### Pressure required for a given mean nearest-neighbour distance of MgTe (P4_2/mnm)

For MgTe (P4_2/mnm), the pressure is varied until the calculated mean nearest-neighbour distance equals 2.7118 Å within 0.0020 Å. All runs use LDA in VASP 6.6.1. Only the following settings can be evaluated: 0, 0.5, 1 and 1.5 GPa.

At 0 GPa, the initial run gives 2.7464 Å. With the result too high, the next setting is chosen on the side indicated by physics: pressure usually brings the atoms closer together. The run at 1 GPa returns 2.7221 Å. A linear estimate from the last two runs places the target near 1.42 GPa. The run is therefore made at 1.5 GPa, the closest available setting, and gives 2.7113 Å. This satisfies the tolerance, and the search is concluded.

The following table records all runs described above, in chronological order.

| pressure (GPa) | mean nearest-neighbour distance (Å) |
|---|---|
| 0 | 2.7464 |
| 1 | 2.7221 |
| 1.5 | 2.7113 |